The aim is to find the biaxial strain in the (001) plane that brings the mean nearest-neighbour distance of Zn2SiGeN4 (Pc) to 1.836 Å, with a tolerance of 0.001 Å. Runs were done with PBEsol in VASP. Apart from 0, +0.75, +1.5 and +2.25 %, no settings are accessible to the runs.

Starting at 0 %, the result is 1.832 Å. The value so far is too low. Since stretching a crystal usually moves its atoms apart, the next run uses +1.5 %, which gives 1.840 Å. From a straight line through the two most recent results, the target should be met near +0.75 %. The run was made at +0.75 %, the nearest possible setting, giving 1.836 Å. The target of 1.836 Å is thus met within tolerance, and the search stops here.